Here 15 crystals that contain germanium are searched for a mean nearest-neighbour distance of 2.8189 Å, within 0.0400 Å, with one candidate at a time calculated by SCAN in GPAW 26.7.0.

Listed below is the mean atomic mass of every candidate, which is known in advance.

| candidate | mean atomic mass (u) |
|---|---|
| LiAlGe (half-Heusler) | 35.5 |
| Si3Ge (Fmm2) | 39.2 |
| CoSiGe (P4/nmm) | 53.2 |
| GeSe (rock salt) | 75.8 |
| GeC (P6_3mc) | 42.3 |
| Be2SiGeAs4 (I-4) | 52.3 |
| SiGe (P-3m1) | 50.4 |
| SiGe (NiAs type) | 50.4 |
| VRuGe (P-6m2) | 74.9 |
| Si3GeO8 (C2) | 23.7 |
| Fe6SiGe2 (P-62m) | 56.5 |
| Si4GeC3 (P-43m) | 27.6 |
| GeO2 (P4_2/mnm) | 34.9 |
| GeSnSe2 (P4/mmm) | 87.3 |
| Si3Ge (R3m) | 39.2 |

The choice is guided by earlier results for crystals that contain germanium: in these, a higher mean atomic mass mostly comes with a larger mean nearest-neighbour distance.

First comes Si3Ge (R3m), with a mean nearest-neighbour distance of 2.3629 Å.

That is too low, so a crystal with a higher mean atomic mass comes next: Fe6SiGe2, whose mean atomic mass is 56.5 u. It gives 2.3643 Å.

With the result below the target, GeSe is chosen for its higher mean atomic mass of 75.8 u. It gives 2.8014 Å.

Since this is within the tolerance of the target value, this crystal is the one that was looked for, found after three runs.